The aim is to find the pressure at which Ga2TeSe (P-6m2) has a lattice parameter c of 15.80 Å, to within 0.04 Å. Runs are made with PBE+D3(BJ) in GPAW 26.7.0. Possible runs are restricted to the settings 0, 1, 2 and 4 GPa.

The first run, at 0 GPa, gives 16.28 Å. So far the result is too high. From physics we know that pressure usually shortens the lattice parameters. Following that, the next run is at 1 GPa, which gives 16.00 Å. A straight line through the last two runs reaches the target at about 1.7 GPa. The nearest available setting is 2 GPa, which gives 15.80 Å. This meets the target: at 2 GPa the value is 15.80 Å. The search took three runs.

All runs from this search are collected below in the order they were carried out.

| pressure (GPa) | c (Å) |
|---|---|
| 0 | 16.28 |
| 1 | 16.00 |
| 2 | 15.80 |